This section looks for one among 11 crystals that contain tantalum with an effective hole mass of 1.534 mₑ, within 0.050 mₑ. Candidates are calculated one at a time with LDA in GPAW 26.7.0. The crystal structures had been relaxed with PBEsol before these calculations. The following table collects known values. It lists the band gap of each candidate, as found in earlier calculations.

| candidate | structure | band gap (eV) |
|---|---|---|
| ScTaO4 | Cmmm | 2.48 |
| Sr2TaAlO6 | P4/mmm | 0.99 |
| Ta3VS10 | Pm | 0.46 |
| YTaSiGeO8 | I-4m2 | 3.41 |
| Ba2TaAlO6 | P4/mmm | 0.80 |
| Ca3Ta4SnO14 | R-3m | 1.27 |
| Li2TaNbO6 | R3 | 3.45 |
| TaVO5 | P2_1/m | 1.40 |
| TaNbN2 | Imm2 | 0.39 |
| Li2TaNbO6 | P4/m | 1.97 |
| YTaGe2O8 | I-4m2 | 3.58 |

Among crystals that contain tantalum, the band gap and the effective hole mass mostly rise together. So a larger band gap points to a larger effective hole mass. This guides the next choice. First, ScTaO4 is calculated. The result is 2.079 mₑ. Since this is too high, Ca3Ta4SnO14 is chosen next. Its band gap, 1.27 eV, is smaller. It gives 2.497 mₑ. This is further from the target than before, although the rule of thumb said otherwise. The case of Ca3Ta4SnO14 shows that the band gap is not all that counts. The search goes on. Since the value is too high, the next candidate is Ta3VS10, with a smaller band gap of 0.46 eV. Its result is 1.514 mₑ. The value is close enough to 1.534 mₑ. This crystal is therefore the answer.